Screening crystals of space group P-42m for a given bulk modulus

Here we search 12 crystals of space group P-42m for a bulk modulus of 168.4 GPa within 6.0 GPa. We run PBEsol calculations in VASP, one candidate after the other.

The following table gives the volume per atom for each candidate, as obtained in earlier calculations.

```json
[
  {"candidate": "AlGaB2N4", "volume per atom (Å³)": 8.20},
  {"candidate": "LiNbAg2S4", "volume per atom (Å³)": 26.22},
  {"candidate": "Cd4Te2SeS", "volume per atom (Å³)": 30.18},
  {"candidate": "AlGa2InAs4", "volume per atom (Å³)": 24.06},
  {"candidate": "In4SbAs2P", "volume per atom (Å³)": 29.02},
  {"candidate": "Zn4Te2SeS", "volume per atom (Å³)": 24.23},
  {"candidate": "ScGa2InN4", "volume per atom (Å³)": 13.03},
  {"candidate": "Al2GaInN4", "volume per atom (Å³)": 11.83},
  {"candidate": "ScAl2InN4", "volume per atom (Å³)": 12.50},
  {"candidate": "AlGa2InSb4", "volume per atom (Å³)": 30.19},
  {"candidate": "AlGa2InP4", "volume per atom (Å³)": 21.43},
  {"candidate": "Ag2HgI4", "volume per atom (Å³)": 36.17}
]
```

Among crystals of space group P-42m, a larger volume per atom has mostly gone with a lower bulk modulus in earlier results. This tells us where to look first.

The first candidate is LiNbAg2S4, and its bulk modulus comes out as 21.1 GPa. Too low. We therefore choose Al2GaInN4, with a smaller volume per atom of 11.83 Å³, and obtain 179.3 GPa. The linear estimate gives a volume per atom of about 12.82 Å³. The nearest candidate left is ScGa2InN4, whose volume per atom is 13.03 Å³, and its result is 160.2 GPa. That is too low, so we turn to a crystal with a smaller volume per atom: ScAl2InN4, with 12.50 Å³. It gives 168.1 GPa. So this crystal fits the target within the tolerance, and we stop here.